Our goal was a lattice parameter c of 5.3762 Å, within 0.0030 Å, for AlBPN (P3m1). The question was which share of Al replaced by Ga gave this, and we found out by calculation with PBE in VASP 6.6.1. We restricted ourselves to 0, 33.3, 66.7 and 100 %, because no calculations could be carried out at any other setting.

We started at 100 % and got 5.3934 Å.

We had started at one end of the range, and the result there was already too high. Because no setting lay further out on that side, the search could only continue in the other direction. The next run used 33.3 % and returned 5.3570 Å.

We drew a straight line through the last two results. It crossed the target at about 68 %, so we ran the nearest available setting, 66.7 %, and got 5.3773 Å.

That was close enough, and the search ended here.